We wanted to find the biaxial strain in the (0001) plane at which Al2S3 (R-3c) had a minimum optical phonon frequency of 173.5 cm⁻¹, give or take 0.6 cm⁻¹. For that we ran PET-MAD-S 1.6 in UPET 0.3.1. Only the settings -3, -1.5, 0, +1.5 and +3 % are admissible for the calculations.

To begin with we ran at 0 %, and the result was 170.6 cm⁻¹.

The value was below the target, but a single point did not show the direction, so we tried −1.5 % next and got 173.3 cm⁻¹. The run at −1.5 % gave 173.3 cm⁻¹, which met the target of 173.5 cm⁻¹. In all we had made two runs.